**Finding a crystal with a chosen band gap among crystals of space group I-42d**

We look for a band gap of 0.9 eV, within 0.1 eV, among 10 crystals of space group I-42d. The candidates are calculated one after the other with HSEsol, run in VASP. These results rest on structures relaxed with r2SCAN, which is another method than the one used here.

We start from what is known. The following table lists the mean atomic mass of each candidate.

```
candidate  mean atomic mass (u)
AlCuS2                     38.7
ZnSnP2                     61.5
GaAlAs2                    61.6
ZnGeAs2                    72.0
MgGeAs2                    61.7
MgSiAs2                    50.6
ZnSnSb2                   106.9
ZnSnAs2                    83.5
CdGeP2                     61.7
TlCuSe2                   106.5
```

In earlier results for crystals of space group I-42d, crystals with a higher mean atomic mass mostly show a smaller band gap. The choice of candidate follows this trend.

We begin with CdGeP2. Its band gap comes out as 1.6 eV. That is too high, so next we pick a crystal with a higher mean atomic mass: ZnSnAs2, at 83.5 u. It gives 0.6 eV. Following the straight line through the last two results leads to a mean atomic mass near 77.0 u. The best match left is ZnGeAs2, at 72.0 u. Its value is 1.0 eV. That is close enough to 0.9 eV, and the search ends with this crystal.